Finding the pressure that gives SnS2 (CdI2 type) a target elastic constant C12

At what pressure does the elastic constant C12 of SnS2 (CdI2 type) come to 52.87 GPa, within 1.00 GPa? To find out, we ran PBE+D3(BJ) calculations in Quantum ESPRESSO 7.5 at several settings. Only the settings 0, 1.5, 3, 4.5 and 6 GPa are available for runs, so the search is limited to these.

Starting from 0 GPa, the result is 33.38 GPa.

Since the extreme setting we began with gave a value that was too low, the search could only proceed in one direction. Running 3 GPa next gave 45.27 GPa.

Fitting a straight line through the two most recent results gives about 4.9 GPa, and the nearest setting, 4.5 GPa, yields 50.39 GPa.

The value changed the right way but fell short, so we push on to 6 GPa, which yields 55.85 GPa.

The search ends without a setting that meets the tolerance. The target of 52.87 GPa lies between the results for the neighbouring settings 4.5 GPa and 6 GPa, but neither comes close enough. The nearer of the two is 4.5 GPa, with 50.39 GPa, and a straight line between the two results reaches the target at about 5.2 GPa.